The aim is to find the biaxial strain in the (100) plane at which the density of NbAl3Mo4 (P4/mmm) comes to 7.48 g/cm³, within 0.01 g/cm³, using PBEsol calculations in VASP. Calculations can be carried out only at the following settings: -1.5, -1, -0.5 and 0 %.

A first run at -1.5 % yields 7.65 g/cm³.

It is known that stretching a crystal usually lowers its density. With the current value too high, the search moves to -0.5 %, and the run returns 7.54 g/cm³.

From a linear estimate through the last two runs, the target lies near +0.05 %. The run at 0 %, the closest available, gives 7.48 g/cm³.

That result lies within the tolerance, so the search stops here after three runs.

In order of execution, the runs discussed so far are summarized below.

| strain (%) | density (g/cm³) |
|---|---|
| -1.5 | 7.65 |
| -0.5 | 7.54 |
| 0 | 7.48 |